The search covers 13 crystals of three elements, looking for a minimum direct gap of 4.3 eV within 0.2 eV. I calculated the minimum direct gap for one candidate at a time, with LDA in Quantum ESPRESSO. For the crystal structures, a relaxation with another method, r2SCAN, was done first. What we did know from the start is the mean atomic mass of each crystal:

| candidate | mean atomic mass (u) |
|---|---|
| SnSiO4 (P2_1/c) | 35 |
| RbMnBi (P4/nmm) | 116 |
| Sc4InN5 (R-3m) | 36 |
| Al2GaSb3 (I-4m2) | 81 |
| KNbO3 (P4mm) | 36 |
| NaSbO2 (C2/c) | 44 |
| MgCdO2 (Pmmn) | 42 |
| Zr3Ni3Sb4 (I-43d) | 94 |
| Zn7CdO8 (P3m1) | 44 |
| Cd5SeS4 (Imm2) | 77 |
| W2MoO9 (Cmmm) | 51 |
| YAlO3 (Imma) | 33 |
| ZrHf3O8 (Amm2) | 63 |

For crystals of three elements, earlier results suggest a trend: the mean atomic mass and the minimum direct gap tend to move in opposite directions, so those with a higher mean atomic mass mostly have a smaller minimum direct gap. This guides which one to pick.

For the first run I took Zn7CdO8, and the result is 0.2 eV.

The result is below the target. I therefore moved to a crystal with a lower mean atomic mass, namely YAlO3 (33 u), which gives 4.3 eV.

That is close enough to 4.3 eV, so the search stops with this crystal.